For BiF3 (ReO3 type), the share of F replaced by Cl is sought that yields a band gap of 1.968 eV, with a tolerance of 0.100 eV. Answers are obtained from r2SCAN calculations carried out with GPAW 26.7.0. In the present work, only the settings 0, 33.3, 66.7, 83.3 and 100 % were accessible to calculation.

A first calculation is made at 0 %, giving 3.456 eV. A result that is too high at the outermost setting leaves only one direction open. The subsequent run therefore used 33.3 %, for which the value was 1.951 eV. The result agrees with the target of 1.968 eV within the tolerance, which concludes the search.